Goal: find the biaxial strain in the (010) plane that gives Cd2TeS (Cm) a volume per atom of 29.099 Å³, to within 0.050 Å³. Each run is a Stillinger-Weber calculation in LAMMPS 22 Jul 2025. We can only run the calculations at 0, +1, +2 and +3 %.

At +2 %, the first run gives 29.836 Å³.

So far the result is too high. We know that stretching a crystal usually gives it more volume. This points to 0 %, which gives 29.125 Å³. The value is close enough. The search ends after two runs.